# Biaxial strain in the (001) plane needed for the target mean nearest-neighbour distance of CoAsP (P2_1)

At which biaxial strain in the (001) plane does the mean nearest-neighbour distance of CoAsP (P2_1) come to 2.231 Å, within 0.002 Å? We answer this with PBE calculations in Quantum ESPRESSO. Calculations can be run at -3.6, -2.4, -1.2 and 0 % and at no other settings.

The first result, at 0 %, is 2.270 Å. The value so far is too high. Since stretching a crystal usually moves its atoms apart, the next run used -1.2 %, which gave 2.258 Å.

A straight line through the last two results meets the target at about -3.9 %, so we run at the nearest available setting, -3.6 %, and get 2.232 Å. This is close enough to the target, and the search ends after three runs.

All runs described above, in the order made:

| strain (%) | mean nearest-neighbour distance (Å) |
|---|---|
| 0 | 2.270 |
| -1.2 | 2.258 |
| -3.6 | 2.232 |